**Screening crystals of space group R3m for a target volume per atom**

Among 10 crystals of space group R3m, a crystal with a volume per atom of 27.43 Å³, within 0.80 Å³, was sought. Candidates were calculated one after another using r2SCAN+D3(BJ) in VASP 6.6.1.

Each candidate is listed below with its mean atomic mass, which was known before the search.

| candidate | mean atomic mass (u) |
|---|---|
| GaInTeSe2 | 94.02 |
| BiAsTe2Se | 123.61 |
| Mg2PCl | 28.76 |
| GaBiSb2Te6 | 128.78 |
| InBPN | 42.65 |
| WTeSe | 130.14 |
| GaBPN | 31.38 |
| AlBPN | 20.69 |
| MoH3F3 | 22.28 |
| BiSbTe2Se | 132.98 |

The choice was guided by earlier results for crystals of space group R3m: in most of them, a higher mean atomic mass came with a larger volume per atom.

Starting with AlBPN, the result was 11.34 Å³.

Being too low, the value called for a crystal with a higher mean atomic mass. BiAsTe2Se, at 123.61 u, was chosen and gave 29.45 Å³.

To bring the value down toward the target, InBPN was taken next for its lower mean atomic mass of 42.65 u. The result was 13.76 Å³.

The result was below the target, so the next candidate had a higher mean atomic mass. This was GaInTeSe2 (94.02 u), which gave 25.39 Å³.

Outcome of the search: no match. Following the results and the rule used to choose candidates, the mean atomic mass of the wanted crystal was expected to lie between 94.02 u and 123.61 u. No untried candidate was in that window. The closest value, 29.45 Å³, came from BiAsTe2Se.